For Hg4Te2SeS (Aem2), we vary the biaxial strain in the (001) plane until the volume per atom matches 30.46 Å³ to within 0.02 Å³, calculated with PBEsol in Quantum ESPRESSO. Calculations are available only at -2.25, -1.5, -0.75 and 0 %.

The search begins at -0.75 %, with a result of 30.60 Å³. -2.25 % is chosen next because the value is too high and stretching a crystal usually gives it more volume. This run gives 30.31 Å³. A linear estimate from the last two points places the target near -1.47 %. We run the closest setting, -1.5 %, and obtain 30.46 Å³. This value falls inside the tolerance, which concludes the search.